### Locating a wanted band gap among crystals that contain gallium

Which of 11 crystals that contain gallium has a band gap of 1.204 eV, within 0.070 eV? The band gap is calculated with TPSS in VASP 6.6.1, one candidate at a time. All structures used here had first been relaxed with PBEsol. The following table lists the candidates and their mean atomic masses, which are already known.

| candidate | structure | mean atomic mass (u) |
|---|---|---|
| GaInSb2 | R3m | 107 |
| Ga2InP3 | P3m1 | 58 |
| ZnGa2O4 | spinel | 38 |
| Y3ScGaInN6 | Cm | 48 |
| Ga3As2P | P3m1 | 65 |
| AlGa2InS6 | R3 | 47 |
| Ga7SbAs5P | R3m | 73 |
| Y2ScGaN4 | R3m | 44 |
| YAl2GaN4 | P-42m | 34 |
| Al2GaSb2As | I-4m2 | 74 |
| Sc3Ga2N5 | I4/mmm | 34 |

Since earlier results for crystals that contain gallium show that those with a higher mean atomic mass mostly have a smaller band gap, the mean atomic mass of each candidate offered a guide to where its band gap would lie.

Starting with Y3ScGaInN6, the calculation gives 0.938 eV. With the value too low, a candidate with a lower mean atomic mass follows. ZnGa2O4, whose mean atomic mass is 38 u, gives 2.632 eV. A straight line through the last two results puts the target at a mean atomic mass of about 46 u. Of the candidates left, AlGa2InS6 comes nearest (47 u), and it gives 1.177 eV. This is the crystal sought, since its result meets the target of 1.204 eV.